Crystals of the CdI2 type: screening for a given density of states near the Fermi level

I looked for a crystal among 9 crystals of the CdI2 type with a density of states near the Fermi level of 0.295 states/eV per atom, give or take 0.050 states/eV per atom. Each candidate was calculated in turn with WC in Quantum ESPRESSO 7.5.

Earlier calculations already give the volume per atom for all candidates. Here they are:

```
candidate	volume per atom (Å³)
HfTe2	28.8
CoNi2	10.4
FeNi2	10.7
SnTe2	30.1
Ni2Pt	12.4
Ni2Pd	12.1
PtTe2	24.4
PdTe2	24.1
NiTe2	22.1
```

Earlier results for crystals of the CdI2 type show that those with a larger volume per atom mostly have a lower density of states near the Fermi level. I used this to guide the choice. First candidate: CoNi2, with 1.162 states/eV per atom. Too high. I moved to PdTe2, whose volume per atom is larger at 24.1 Å³, and got 0.495 states/eV per atom. The linear estimate from the last two points gives a volume per atom of about 28.2 Å³. Of the remaining crystals, HfTe2 comes closest at 28.8 Å³, with 0.311 states/eV per atom. This crystal is the match, and the search is finished after three runs.